# Finding the biaxial strain in the (001) plane at which BaTiO3 (cubic perovskite) reaches a target density

The aim here is to find the biaxial strain in the (001) plane at which the density of BaTiO3 (cubic perovskite) equals 6.042 g/cm³ to within 0.010 g/cm³. The calculations use rigid-ion Morse as implemented in LAMMPS. Calculations are available only at -1.2, 0, +1.2 and +2.4 %.

The search starts at -1.2 %, where the result is 6.099 g/cm³. It is known that stretching a crystal usually lowers its density. Given a result that is too high, the search continued with +1.2 %, which gave 5.975 g/cm³. From a linear estimate through the last two points, the target lies at about -0.1 %. The next run therefore uses 0 % and gives 6.039 g/cm³. This meets the target 6.042 g/cm³ within the tolerance, and no further run is needed.